## Dependence of the strain normal to the plane of GaFe3Bi (R-3m) on biaxial strain in the (0001) plane

The aim is the biaxial strain in the (0001) plane giving GaFe3Bi (R-3m) a strain normal to the plane of 0.4 %, within 0.1 %, found by PET-OMat-S calculations in UPET. Values exist only at -1.6, -0.8, +0.8 and +1.6 %, with no intermediate settings.

At −1.6 % the result is 0.8 %. It is known that a crystal that is stretched in a plane usually gets thinner across it. As the value obtained so far is too high, −0.8 % is chosen next and yields 0.4 %. The search ends at −0.8 %, where the value of 0.4 % meets the target.